Finding the share of Co replaced by Cu that gives YCo5 (P6/mmm) a chosen distance to the site's neighbours

The distance to the site's neighbours of YCo5 (P6/mmm) depends on the share of Co replaced by Cu. We look for the share of Co replaced by Cu that gives 2.4596 Å, within 0.0003 Å. For this we run SevenNet-0 calculations in SevenNet 0.13.0. Only a fixed set of settings is available. These are 0, 3.33, 6.67 and 10 %.

The first run is at 0 %. It gives 2.4334 Å. The first run used the setting at one end of the range, and its result was too low. Only settings on one side of it are left. The next run uses 3.33 %. It gives 2.4589 Å. The last step went the right way but not far enough. So we go further, to 10 %. It gives 2.4608 Å. A linear estimate from the last two runs points to about 5.8 %. We take the nearest setting, 6.67 %. The result is 2.4596 Å. This value is close enough to the target. No further runs are needed.